Search over biaxial strain in the (0001) plane for WMoS4 (P-3m1), target minimum direct gap 1.783 eV within 0.020 eV, using PBEsol in FLEUR. All structures had been relaxed with PBE+D3(BJ) before these calculations. Settings other than -3, -2, -1 and 0 % cannot be run.

Start at 0 %, giving 1.531 eV. Too low at the first run, which used the outermost setting. The next run therefore uses -2 % and gives 1.783 eV. This lies within tolerance. No further runs are needed.